We seek the pressure at which the change in volume per atom of ZrHfIn2Si2 (P-3m1) comes to −3.7 %, within 0.2 %. Each run is a calculation with PBE in VASP. The settings open to calculation are 2, 4, 6 and 8 GPa.

A first calculation at 8 GPa gives −6.8 %.

The opening run sat at one end of the range of settings. Its value is too low. This leaves only the settings on one side. The search continues with 4 GPa, which yields −3.7 %.

The tolerance is satisfied. The search therefore ends.